The goal is a lattice parameter c of 13.760 Å for La2TiPbO6 (R-3), within 0.020 Å. We look for the pressure that gives it. The runs use PET-MAD-S 1.6+D3(BJ) in UPET. The catch is that runs exist for 0, 1.5, 3 and 4.5 GPa and for nothing in between.

We start at 0 GPa. The result is 13.867 Å. The value came out too high. What we know is that pressure usually shortens the lattice parameters. So 1.5 GPa is the sensible next step. It gives 13.755 Å. That result falls inside the tolerance. The search ends here, with two runs in total. For exactly 13.760 Å, interpolation between the runs points to about 1.43 GPa.